Target: a density of 13.902 g/cm³ for HfWN2 (P-6m2), within 0.050 g/cm³. Variable: share of N replaced by C. Method: r2SCAN in the unnamed code. Runs can be made only at 0, 33.3, 50, 83.3 and 100 %. Settings in between cannot be run.

The search begins at 83.3 %, with a result of 14.086 g/cm³. This is too high. One run does not show the direction. A second run at 33.3 % gives 14.564 g/cm³.

The value moved away from the target. A run on the other side, at 100 %, gives 13.892 g/cm³. The tolerance is met. The search stops here.